At which pressure does the density of HfSnO4 (P4/mmm) reach 9.64 g/cm³ within 0.02 g/cm³? Determined by calculations with r2SCAN in GPAW. Runs are possible only at 0, 4, 8 and 12 GPa.

First run at 4 GPa gives 9.38 g/cm³. 12 GPa comes next, because the value is too low and pressure raises the density. It yields 9.65 g/cm³. That matches 9.64 g/cm³ within tolerance, and the search stops here, after two runs. Interpolation between runs puts exactly 9.64 g/cm³ at about 11.70 GPa.